**Finding the pressure that gives Si3C2 (Imm2) a target volume per atom**

The task is to find the pressure at which Si3C2 (Imm2) has a volume per atom of 11.1 Å³, to within 0.1 Å³. The calculations use PBE in SIESTA 5.4.2. Our choice is restricted to 0, 5, 10, 15 and 20 GPa, because these are the only settings at which a run can be done.

We start at 0 GPa and obtain 12.5 Å³. The current value is too high, and since pressure lowers the volume per atom, we choose 5 GPa for the next run. It yields 11.9 Å³. The linear estimate from the two latest results is about 11.7 GPa. The closest setting to that is 10 GPa, which gives 11.5 Å³. From the last two runs, a straight line suggests 15.0 GPa. We take the nearest available setting, 15 GPa, and obtain 11.1 Å³. Since this lies within the tolerance, we stop here.